We search 12 sheets that contain oxygen for an electron affinity of 4.46 eV, within 0.20 eV. One candidate is calculated at a time, with r2SCAN+rVV10 in the unnamed code. Earlier calculations provide the mean nearest-neighbour distance for all candidates, as listed here.

| candidate | form | mean nearest-neighbour distance (Å) |
|---|---|---|
| V2O5 | single layer | 1.68 |
| WMoO6 | 2 layers | 1.77 |
| NiO2 | single layer | 1.85 |
| PdN2O6 | single layer | 1.33 |
| NbI2O | 2 layers | 2.33 |
| CrClO | 3 layers | 2.09 |
| MgTiO3 | single layer | 1.91 |
| PbSeO3 | single layer | 1.82 |
| MoO3 | 3 layers | 1.75 |
| HgSO4 | single layer | 1.59 |
| ZnSn2O3 | single layer | 2.10 |
| Tl2O | 4 layers | 2.52 |

The choice follows a trend seen in earlier results for sheets that contain oxygen. When the mean nearest-neighbour distance is larger, the electron affinity is mostly smaller.

First candidate: Tl2O. Result: 3.96 eV.

This is too low. So a crystal with a smaller mean nearest-neighbour distance is next: NbI2O, with 2.33 Å. It gives 4.40 eV.

This is the one that was looked for. The search stops after two runs.